**Dependence of the mean nearest-neighbour distance of Mg5ZnO6 (C2/m) on biaxial strain in the (010) plane**

Target: mean nearest-neighbour distance of Mg5ZnO6 (C2/m) equal to 2.1323 Å (tolerance 0.0020 Å). Varied: biaxial strain in the (010) plane. Method: SevenNet-l3i5, SevenNet 0.13.0. The permitted settings are -1.5, -0.75, 0, +0.75 and +1.5 %. No other values can be requested.

A first calculation at 0 % gives 2.1252 Å.
Value so far: too low. Physically, stretching a crystal usually moves its atoms apart. The search therefore moves to +1.5 %, with the result 2.1372 Å.
A straight line through the last two runs reaches the target at about +0.89 %. The nearest available setting is +0.75 %, which gives 2.1325 Å.
This is within the tolerance, and the search ends.

The runs described above are listed below in the order in which they were made.

```
strain (%),mean nearest-neighbour distance (Å)
0,2.1252
1.5,2.1372
0.75,2.1325
```